This brief searches 13 crystals of space group Ama2 that contain sulfur for one whose density is 4.11 g/cm³, to within 0.09 g/cm³. Each candidate is calculated in turn with PET-MAD-S 1.6, using UPET.

Already available for all candidates is the mean atomic mass, shown in the table.

| candidate | mean atomic mass (u) |
|---|---|
| ZnCu2GeS4 | 49 |
| Ga2CdS4 | 54 |
| SnPb2S4 | 94 |
| CdAg2SnSe2S2 | 84 |
| ZnCu2PbS4 | 66 |
| GaInCdS4 | 61 |
| Ag2GePbS4 | 78 |
| Ca2SnS4 | 47 |
| Cu2ZnSnS4 | 55 |
| Mg2AlAgS4 | 39 |
| In2CdS4 | 67 |
| AlGaAg2S4 | 55 |
| Sr2SnS4 | 60 |

Within crystals of space group Ama2 that contain sulfur, those with a higher mean atomic mass have mostly shown a higher density in earlier results, and this guides the search. We start with ZnCu2PbS4, which gives 5.35 g/cm³. Since the value is too high, we turn to Ca2SnS4, with a lower mean atomic mass of 47 u. The result is 3.15 g/cm³. This is too low, so a crystal with a higher mean atomic mass is tried next: GaInCdS4, whose mean atomic mass is 61 u. It gives 4.07 g/cm³. After three runs, the answer is GaInCdS4, whose value of 4.07 g/cm³ agrees with the target of 4.11 g/cm³.